# Selecting from crystals with the cubic perovskite structure that contain fluorine by longitudinal speed of sound

Candidates from 14 crystals with the cubic perovskite structure that contain fluorine are calculated one by one with PET-MAD-S 1.6 in UPET until one has a longitudinal speed of sound of 6.94 km/s within 0.10 km/s. The table lists the volume per atom of each candidate from previous calculations.

```
candidate  volume per atom (Å³)
CsCdF3                    17.89
CsSrF3                    21.61
CsHgF3                    19.29
NaMgF3                    11.73
CsZnF3                    14.96
CsMgF3                    14.73
KMgF3                     12.56
RbMgF3                    13.34
BaNaF3                    14.84
MgAuF3                    12.21
CsPbF3                    22.54
ZnTlF3                    13.96
CsSnF3                    21.13
MgAgF3                    11.91
```

For crystals with the cubic perovskite structure that contain fluorine, earlier results indicate that the longitudinal speed of sound is mostly lower where the volume per atom is larger. This guides the choice.

1. CsSnF3 comes first and gives 3.94 km/s.
2. This is too low, so a crystal with a smaller volume per atom follows: NaMgF3 (11.73 Å³), which gives 7.01 km/s.

The search therefore ends here, with this crystal as the one sought.